Reaching a target mean nearest-neighbour distance in Ge4TeSeS2 (Pm) by adjusting the biaxial strain in the (001) plane

The target is a mean nearest-neighbour distance of 2.5014 Å for Ge4TeSeS2 (Pm), with a tolerance of 0.0005 Å. Runs with rev-vdW-DF2 in VASP are made at different values of the biaxial strain in the (001) plane until it is met. The accessible settings are limited to -1, 0, +1 and +2 %.

At 0 %, the first calculation gives 2.5057 Å. Because stretching a crystal usually moves its atoms apart, the search can respond to a value that is too high in a definite way. It continues with −1 %. That run gives 2.5017 Å. The target of 2.5014 Å is thus met within the tolerance. The search ends after two runs.